Wanted is the number of layers at which the minimum direct gap of ZrS2 (CdI2 type) comes to 1.987 eV, give or take 0.006 eV. The answer comes from calculations with r2SCAN+D3(BJ) in VASP 6.6.1. Results can be obtained at 1, 2, 3 and 5 layers only.

The first run is at 1 layer and gives 2.031 eV.

The first run used a setting at one end of the range. Its value was too high. Only settings on one side remain. The next run uses 3 layers. It gives 1.985 eV.

This is within the tolerance. The search ends.